Which of 12 crystals that contain cadmium has a bulk modulus of 152 GPa, within 4 GPa? We calculate the bulk modulus for one candidate at a time, with SevenNet-0 in SevenNet.

For each candidate, the volume per atom from earlier calculations is listed below.

| candidate | volume per atom (Å³) |
|---|---|
| CdSiAs2 (I-42d) | 25.026 |
| MgCdSe2 (P-4m2) | 28.404 |
| CaCdSn2O6 (R3) | 13.738 |
| Mg5Cd2O7 (I4/mmm) | 11.074 |
| MgCd4HgSeS5 (Cm) | 26.504 |
| Li2CdSnS4 (I-42m) | 23.278 |
| Mn6GaCdC2 (P4/mmm) | 11.845 |
| MgZn4CdO6 (P3m1) | 13.090 |
| ZnCd3Te2Se2 (P3m1) | 31.329 |
| In2CdAg5 (I4/mmm) | 19.490 |
| Cd2AsI (P3m1) | 36.322 |
| GdCd2 (cubic Laves) | 24.804 |

The choice is guided by earlier results for crystals that contain cadmium: there, a larger volume per atom mostly means a lower bulk modulus. The first calculation, for MgCdSe2, gives 45 GPa. Since the value is too low, we pick Mg5Cd2O7, whose volume per atom is smaller at 11.074 Å³. The result is 154 GPa. That matches the target of 152 GPa, so this crystal is the one sought. The search ends after two runs.